## Finding the pressure that gives Hf2TiMoSi4 (Pmmm) a target lattice parameter c

Which pressure brings the lattice parameter c of Hf2TiMoSi4 (Pmmm) to 7.3335 Å, give or take 0.0060 Å? The answer comes from PET-OMAD-S calculations in UPET. No values are stored for settings other than 0, 3, 6 and 9 GPa.

The search opens with a run at 0 GPa, which gives 7.4370 Å. It is known that pressure usually shortens the lattice parameters. With the current value too high, the next setting is 3 GPa, and it gives 7.3854 Å.

A straight line through the last two runs reaches the target at about 6.0 GPa. The nearest available setting is 6 GPa, which gives 7.3446 Å. Since the direction was right but the step too small, 9 GPa comes next, with 7.3160 Å. Between 6 GPa and 9 GPa, two neighbouring settings, the results bracket 7.3335 Å, but neither is within the tolerance. 6 GPa is the nearer of the pair and gives 7.3446 Å. Drawing a straight line between the two results suggests that the target would be reached at about 7.2 GPa.